At which biaxial strain in the (0001) plane does the minimum direct gap of MgO (wurtzite) equal 5.464 eV, within 0.010 eV? Calculations with G0W0@PBE in VASP 6.6.1 settle it. The crystal structures were relaxed beforehand with PBE. Only 0, +0.75, +1.5 and +2.25 % can be used. Other settings are not available for runs.

At 0 %, the first calculation gives 5.561 eV. The first run used the setting at one end of the range. Its value was too high. Only settings on one side remain. The next run uses +1.5 %. It gives 5.371 eV.

A linear estimate from the last two runs points to about +0.77 %. The closest setting that can be used is +0.75 %. The result there is 5.458 eV. The result meets the target of 5.464 eV within the tolerance. The search stops after three runs.